At which strain along [0001] under uniaxial stress does the uniaxial stress of CdSnPb2Se4 (R3m) come to 0.4 GPa, within a tolerance of 0.1 GPa? Calculations with PBEsol, carried out in VASP 6.6.1, are used to answer this. Runs were possible at -1.6, -0.8, +0.8 and +1.6 % only, and the discussion below is confined to these settings.

Beginning at −0.8 %, the first run returns −0.4 GPa. At +0.8 %, the calculation gives 0.4 GPa. This setting was selected because the preceding value was too low and because more stretching needs more tensile stress. As this value is within the tolerance of the target, the search is concluded, having required two runs in total.